To find which of 8 films that contain lithium has an electron affinity of 2.92 eV within 0.10 eV, I calculated the candidates one by one using GPAW at the PBE+D3(BJ) level. All structures had first been relaxed using PBEsol. Earlier calculations give the band gap for every candidate, as shown below.

| candidate | crystal structure | film | band gap (eV) |
|---|---|---|---|
| Li2HCl(10-10) | R-3m | 5.8 Å | 4.085 |
| LiInTe2(11-20) | P3m1 | 6.8 Å | 1.273 |
| LiF(001) | rock salt | 4.0 Å | 6.769 |
| LiSbTe2(11-20) | R-3m | 8.5 Å | 0.674 |
| Na4Li2S3(111) | – | 11 Å, Li at the surface | 2.790 |
| Li3AlGa2O6(010) | C2/m | 13.0 Å | 2.764 |
| LiGaS2(10-10) | P-3m1 | 15.3 Å | 1.459 |
| LiSbS2(001) | C2/c | 8.2 Å | 0.449 |

In earlier results for films that contain lithium, those with a larger band gap mostly had a smaller electron affinity. I relied on this when choosing the next candidate.

A first calculation for LiGaS2(10-10) gave 4.79 eV. The value was too high. Na4Li2S3(111) has a larger band gap (2.790 eV) and gave 2.36 eV. From the last two results, a linear estimate pointed to a band gap of about 2.483 eV. Among the remaining candidates, Li3AlGa2O6(010) was closest, with 2.764 eV, and its result was 2.92 eV. This crystal is the one that was sought, and the search ended after three runs.